### A minimum direct gap to order: picking from crystals of space group Imm2

Which of 8 crystals of space group Imm2 has a minimum direct gap of 0.75 eV, within 0.05 eV? To find out, the minimum direct gap is calculated with MS2 in VASP, one candidate at a time. The structures themselves come from an earlier relaxation with PBEsol.

For each candidate, the table below gives its mean atomic mass, which is known beforehand.

\begin{tabular}{lr}
\hline
candidate & mean atomic mass (u) \\
\hline
Si3Ge2 & 45.90 \\
AlGaInSb3 & 96.13 \\
Si3Ge2Sn & 58.04 \\
Si3Sn & 50.74 \\
AlGaInAs3 & 72.72 \\
AlGaInP3 & 50.74 \\
Si3Ge & 39.22 \\
SnSiO4 & 35.13 \\
\hline
\end{tabular}

Within crystals of space group Imm2, earlier results link a higher mean atomic mass to a smaller minimum direct gap in most cases. That link steers the choice.

For Si3Ge2Sn, the first candidate, the result is 0.64 eV. The value is below the target, so the next choice is Si3Sn, with a lower mean atomic mass of 50.74 u, and it gives 0.74 eV. That matches the target of 0.75 eV within the tolerance, so the search ends with this crystal.